I wanted to find the biaxial strain in the plane normal to [110] at which the volume per atom of MgO (rock salt) reaches 9.13 Å³, within 0.03 Å³, using PBEsol calculations in the unnamed code. In this setup, runs are possible only at -2.34, -1.63, 0 and +1.98 %.

Starting point: 0 %, result 9.36 Å³.

The value so far is too high. Since stretching a crystal usually gives it more volume, I moved to −1.63 %, which gave 9.12 Å³.

The result lies within the tolerance of the target, so no further runs are needed.